We search for the pressure that brings the mean nearest-neighbour distance of NaLaTi2O6 (Fm-3m) to 2.085 Å ± 0.001 Å, using PBEsol in Quantum ESPRESSO. Calculations are available only at 0, 1.5, 3 and 6 GPa.

We start at 6 GPa and obtain 2.070 Å. Because pressure usually brings the atoms closer together, a value that is too low points to 3 GPa as the next setting. That run gives 2.080 Å. A straight line through the last two runs reaches the target at about 1.5 GPa. The nearest available setting is 1.5 GPa, which gives 2.085 Å. The tolerance is met, and the search concludes.